## Tuning the lattice parameter a of SiC (zinc blende) by share of C replaced by Ge

Target: a lattice parameter a of 4.3321 Å for SiC (zinc blende), within 0.0600 Å. Variable: share of C replaced by Ge. Method: HSE06 in the unnamed code. The set of possible settings is fixed. It consists of 0, 25, 75 and 100 %.

First run: 75 %, giving 5.2411 Å. The result exceeds the target. To find the direction, a second run is made at 100 %. Result: 5.5513 Å. From the last two runs, a straight line puts the target at about 2 %. At 0 % the value is 4.3490 Å. The tolerance is met. The search stops here.

All runs are collected below. They appear in the order in which they were made.

| share replaced (%) | a (Å) |
|---|---|
| 75 | 5.2411 |
| 100 | 5.5513 |
| 0 | 4.3490 |